# The mean nearest-neighbour distance of crystals of space group P-4m2: a targeted search

This page records a search among 13 crystals of space group P-4m2 for a mean nearest-neighbour distance of 2.021 Å (tolerance 0.030 Å). Each candidate was calculated individually with PET-OMAD-S as implemented in UPET 0.3.1.

For every candidate, the mean atomic mass is known beforehand and given below.

| candidate | mean atomic mass (u) |
|---|---|
| Ga3AlN4 | 37 |
| InCuSe2 | 84 |
| Cs2Ge2Br3Cl3 | 76 |
| AlCuSe2 | 62 |
| Ti2NiPtGe2 | 82 |
| GaCuSe2 | 73 |
| ZnHgS2 | 83 |
| GaBSb2 | 81 |
| GaIn5Bi6 | 158 |
| Zr3TiO8 | 37 |
| GeSn2C | 81 |
| AlIn3Sb4 | 107 |
| MgHgSe2 | 96 |

Among crystals of space group P-4m2, a higher mean atomic mass has in earlier results mostly gone together with a larger mean nearest-neighbour distance, and the search makes use of this.

The search begins with Ti2NiPtGe2, which gives 2.469 Å. To lower the result, a candidate with a lower mean atomic mass is needed. Zr3TiO8, at 37 u, gives 2.024 Å. This crystal meets the target within the tolerance and is the one sought.